Question: at which pressure does the mean nearest-neighbour distance of SrPbAsI (Pmm2) reach 2.8786 Å, within 0.0030 Å? We answer this with PET-OMAD-S calculations in UPET. The list of possible settings is fixed: 0, 0.5, 1, 1.5 and 2 GPa. Runs at other settings are not possible.

The first run, at 0 GPa, gives 2.9198 Å.

The search stands at a value that is too high. It is known that pressure usually brings the atoms closer together. Following that, the next setting is 0.5 GPa. It gives 2.9057 Å.

A straight line through the last two points hits the target near 1.46 GPa. Running at 1.5 GPa, the closest setting, gives 2.8781 Å.

That is within the tolerance of the target. The search ends here.